The aim is to find the strain along [0001] under uniaxial stress at which ZnO (wurtzite) has a volume per atom of 11.748 Å³, within 0.008 Å³. Method: Tersoff in LAMMPS. The search is limited to -2, -1, 0, +1 and +2 %, as runs at other settings are not possible.

A run at +2 % yields 11.873 Å³. The value so far is too high. Since stretching a crystal usually gives it more volume, the next setting is 0 %. It gives 11.792 Å³.

A linear estimate from the last two runs puts the target near -1.1 %. The closest setting, -1 %, gives 11.752 Å³. The result lies within the tolerance, so no further run is needed.

The runs, in the order in which they were carried out, are as follows.

\begin{tabular}{lr}
\hline
strain (\%) & volume per atom (Å³) \\
\hline
2 & 11.873 \\
0 & 11.792 \\
-1 & 11.752 \\
\hline
\end{tabular}